**Selecting from crystals of space group Cm by minimum direct gap**

Among 9 crystals of space group Cm, we seek one with a minimum direct gap of 0.767 eV (within 0.080 eV). Candidates are calculated singly, with G0W0@HSE06 in VASP, until one meets this. The geometries were not relaxed with the method used here but beforehand with r2SCAN.

The mean atomic mass of each candidate is known already. The values are these:

```
candidate    mean atomic mass (u)
GaAgHg2Se3S                 106.0
Sc2GaInN4                    41.3
Al3SbAsP                     51.4
B3SbAsP                      43.3
In3SbAsP                     95.4
ZnAu2SnSe3S                 105.9
Ga3SbAsP                     72.8
Sc2AlInN4                    36.0
YSc2InN4                     43.7
```

Earlier results for crystals of space group Cm show that those with a higher mean atomic mass mostly have a smaller minimum direct gap. This guides the choice of the next candidate.

We start with Sc2AlInN4. Its minimum direct gap is 2.949 eV.

The result is above the target. We therefore move to a higher mean atomic mass and take ZnAu2SnSe3S (105.9 u), which gives 0.701 eV.

This crystal meets the requirement, and the search is complete.